### Crystals of space group P2_1 screened for a given minimum direct gap

The question was which of 12 crystals of space group P2_1 would give a minimum direct gap of 5.81 eV, with a tolerance of 0.10 eV. Candidates were calculated one after the other with HSE06 in VASP. The geometries came from an earlier relaxation with PBEsol. The table below gives the mean atomic mass of every candidate, which was known beforehand.

| candidate | mean atomic mass (u) |
|---|---|
| WTeO6 | 50.9 |
| ZrNbNO3 | 41.0 |
| HfNbNO3 | 55.6 |
| AlPO4 | 20.3 |
| TiSiO4 | 23.3 |
| WMoO6 | 47.0 |
| AlInBN3 | 32.4 |
| LuNbO4 | 55.3 |
| SiGeN2O | 28.9 |
| AlGaInN3 | 42.3 |
| TiNbNO3 | 33.8 |
| YAlInN3 | 45.5 |

The choice of the next candidate followed earlier results for crystals of space group P2_1, in which a higher mean atomic mass was mostly accompanied by a smaller minimum direct gap.

AlInBN3 was taken first, and its minimum direct gap came out at 3.79 eV. The value fell short of the target, so the search turned to a crystal with a lower mean atomic mass, AlPO4 at 20.3 u. The result was 7.33 eV. A linear estimate from the last two results placed the target near a mean atomic mass of 25.5 u. The closest remaining candidate was TiSiO4 (23.3 u), which gave 5.83 eV. This was the crystal in question, found after three runs.